Using LDA in CP2K 2026.2, we look for the biaxial strain in its plane at which GeSnSe2 (single layer) has a band gap of 1.097 eV, give or take 0.020 eV. The available settings are 0, +1.5, +3 and +4.5 %. Calculations at any other setting cannot be requested.

The search begins with a run at +3 %, which gives 0.999 eV. Since the result is too low and a single point says nothing about the direction, we add a run at +1.5 %, which gives 0.883 eV.

Fitting a straight line to the last two runs places the target at about +4.3 %. We take +4.5 %, the nearest available setting, which yields 1.102 eV. That is close enough to 1.097 eV to fall within the tolerance, and the search stops after three runs.